## Finding the biaxial strain in the (001) plane at which Cu2ZnSnSe4 (I-4) reaches the wanted density

We want to know at which biaxial strain in the (001) plane the density of Cu2ZnSnSe4 (I-4) comes to 5.78 g/cm³, give or take 0.01 g/cm³. The calculations were done with PBEsol in VASP. Keep in mind that we can run it at -1.2, 0, +1.2 and +2.4 %, and at no other setting.

Starting at +1.2 %, the result was 5.68 g/cm³. Up to now the value is too low. It is known that stretching a crystal usually lowers its density. Following that, the search moves on to -1.2 %, where the result is 5.78 g/cm³. That meets the target within the tolerance, so there was no need to go further. In all, the search used two runs.